This search looks for the biaxial strain in the (10-10) plane that gives CuPtSeO (R3m) a Fermi velocity of 3.83 ×10⁵ m/s, within 0.01 ×10⁵ m/s. Each run is a calculation with PBEsol in VASP. Runs were possible at a fixed set of values, namely -1.5, -1, -0.5 and 0 %.

At −0.5 %, the first calculation yields 3.86 ×10⁵ m/s. The result lies above the target. A second run, at −1.5 %, is needed to find the direction. It yields 3.94 ×10⁵ m/s. A linear estimate from the last two runs puts the target near −0.13 %. We run at 0 %, the nearest setting. The result is 3.83 ×10⁵ m/s. That counts as a match for 3.83 ×10⁵ m/s. The search stops after three runs.